This search aims to identify, among 9 crystals of space group I4/mmm that contain carbon, one whose density equals 6.9 g/cm³ within 0.3 g/cm³. The density of each candidate is computed individually with PET-MAD-S 1.6 in UPET.

For all candidates, the mean atomic mass is available beforehand, as listed below.

```json
[
  {"candidate": "Hf2TiC3", "mean atomic mass (u)": 73},
  {"candidate": "Hf3C2N", "mean atomic mass (u)": 96},
  {"candidate": "Ta3NbC4", "mean atomic mass (u)": 85},
  {"candidate": "Zr3Ta2CN4", "mean atomic mass (u)": 70},
  {"candidate": "SrC2", "mean atomic mass (u)": 37},
  {"candidate": "Zr3Nb2C5", "mean atomic mass (u)": 52},
  {"candidate": "Zr2TiC3", "mean atomic mass (u)": 44},
  {"candidate": "Ti2Ta3C5", "mean atomic mass (u)": 70},
  {"candidate": "Zr2HfCN2", "mean atomic mass (u)": 67}
]
```

In earlier results for crystals of space group I4/mmm that contain carbon, the densities and mean atomic masses mostly rise together: a higher mean atomic mass goes with a higher density. The search draws on this. For Hf3C2N, the first candidate, the result is 13.0 g/cm³. As the value is too high, a candidate with a lower mean atomic mass is selected, namely Zr2HfCN2, with 67 u. Its result is 9.0 g/cm³. From the last two results, a straight line gives a mean atomic mass of about 52 u as the estimate for the target. The candidate closest to it among those remaining is Zr3Nb2C5 (52 u), for which the calculation gives 7.0 g/cm³. This satisfies the tolerance, so the crystal is the one sought. The search required three runs in total.